For Ag3Ir3W4Mo2 (Pm), the density depends on the biaxial strain in the (001) plane. Runs with PET-OMAD-S in UPET 0.3.1 find the biaxial strain in the (001) plane that gives 17.087 g/cm³, within 0.020 g/cm³. The available settings are -3, -2, -1 and 0 %. No other setting can be run.

The first run, at 0 %, gives 16.701 g/cm³.

Result so far: too low. From physics, stretching a crystal usually lowers its density. The search therefore continues with -1 %, which gives 16.873 g/cm³.

A linear estimate from the last two runs gives about -2.2 %. The run is made at -2 %, the nearest setting. Result: 17.003 g/cm³.

Drawing a straight line through the last two results points to about -2.6 %. The next run is at -3 %, the nearest possible. It gives 17.086 g/cm³.

This is close enough. The search stops.